Finding a match in minimum direct gap among crystals that contain titanium

Among 14 crystals that contain titanium, I looked for one with a minimum direct gap of 1.58 eV, give or take 0.02 eV. Each candidate was calculated separately with r2SCAN in VASP 6.6.1. For the geometries, I used structures that had already been relaxed with r2SCAN+D3(BJ), a different method. These are the candidates, along with their mean atomic mass, which is already known:

| candidate | structure | mean atomic mass (u) |
|---|---|---|
| Zr2TiSe5S | Cm | 73 |
| Hf4TiSe8S2 | P3m1 | 97 |
| TiZnAs2S8 | C2 | 43 |
| HfTiS4 | P2/m | 59 |
| TiCl2F2 | Cmmm | 31 |
| HfTiS4 | C2/c | 59 |
| Hf2TiSe6 | P-3m1 | 98 |
| TiSn2S6 | C2/m | 53 |
| ZrTiSe2S2 | P3m1 | 60 |
| Zr2HfTiSe8 | P2/m | 87 |
| Hf2TiS6 | P-3m1 | 66 |
| TiS2 | R-3m | 37 |
| ZrTiSeS3 | P3m1 | 52 |
| TiSn2SeS5 | P3m1 | 58 |

What helps here is that, in earlier results for crystals that contain titanium, a higher mean atomic mass has mostly come with a smaller minimum direct gap. So the mean atomic mass can guide which one to check.

1. The first calculation is for HfTiS4 (C2/c). It gives 0.85 eV.
2. That's too low, so next is a crystal with a lower mean atomic mass: TiCl2F2, at 31 u. It gives 1.58 eV.

This crystal fits 1.58 eV, which means the search is over after two runs.